This section identifies a crystal among 12 crystals of four elements whose mean nearest-neighbour distance equals 2.6273 Å within 0.0400 Å. Each candidate is calculated in turn with PBE in GPAW.

For every candidate, the mean atomic mass is already known and appears in the table below.

```json
[
  {"candidate": "Si10GeSn8C (P1)", "mean atomic mass (u)": 66},
  {"candidate": "ReMo3Sb2S4 (Pm)", "mean atomic mass (u)": 85},
  {"candidate": "TiSiPb2O6 (P4/mmm)", "mean atomic mass (u)": 59},
  {"candidate": "Sr2TiSnO6 (Pmm2)", "mean atomic mass (u)": 44},
  {"candidate": "Al5GaPN5 (P3m1)", "mean atomic mass (u)": 25},
  {"candidate": "Mg2MoN2F (P-6m2)", "mean atomic mass (u)": 32},
  {"candidate": "AlCuSnAs2 (Pmmm)", "mean atomic mass (u)": 72},
  {"candidate": "NaCuH2S2 (Pccm)", "mean atomic mass (u)": 25},
  {"candidate": "Cs2SnPbI6 (P4/mmm)", "mean atomic mass (u)": 135},
  {"candidate": "K2ZrZnSe4 (F-43m)", "mean atomic mass (u)": 69},
  {"candidate": "BaCaCl2F2 (Imma)", "mean atomic mass (u)": 48},
  {"candidate": "Cd2BiAsS6 (P-31m)", "mean atomic mass (u)": 70}
]
```

We select candidates using earlier results for crystals of four elements, in which a higher mean atomic mass mostly accompanies a larger mean nearest-neighbour distance.

Our first calculation, for Sr2TiSnO6, gives 2.1102 Å. This is too low, so we turn to a crystal with a higher mean atomic mass: AlCuSnAs2, with a mean atomic mass of 72 u, gives 2.6337 Å. This crystal is therefore the one we look for, and the search ends.